## Target work function for Au (bcc): a search over the thickness of a film with (110) faces

I looked for the thickness of a film with (110) faces at which the work function of Au (bcc) reaches 5.303 eV, within 0.010 eV, by calculating it with PBEsol in VASP. Only 4.6, 6.9, 9.2 and 11.5 Å can be used as settings.

At 11.5 Å, the first calculation yields 5.185 eV. The value from the first run, taken at an end of the range, was too low. The settings left to try all lie on the same side of it. Of these, 9.2 Å is next, with a result of 5.248 eV. That moved the result toward the target without reaching it, so the next run was further along, at 4.6 Å. It yields 5.462 eV. Since the results at 4.6 Å and 9.2 Å bracket the target, the next run was at 6.9 Å, between the two. It yields 5.306 eV. That is close enough to the target of 5.303 eV, and no further runs were needed.